### Choosing the pressure that gives K2Na2I2O (I4/mmm) its target minimum direct gap

Which pressure gives K2Na2I2O (I4/mmm) a minimum direct gap of 2.18 eV, within 0.01 eV? Runs with r2SCAN+D3(BJ) in VASP settle this. Structural relaxation had been carried out beforehand with PBEsol. The available settings are 0, 1, 2 and 4 GPa. Runs cannot be performed anywhere else.

Starting at 0 GPa, the calculation gives 1.98 eV. Since the first run was already at an end of the range and came out too low, all remaining settings lie on one side. 2 GPa is next and gives 2.09 eV. A straight line through the two latest results meets the target near 3.6 GPa, so the next run is at 4 GPa: 2.18 eV. This is within the tolerance of the target, so the search ends here.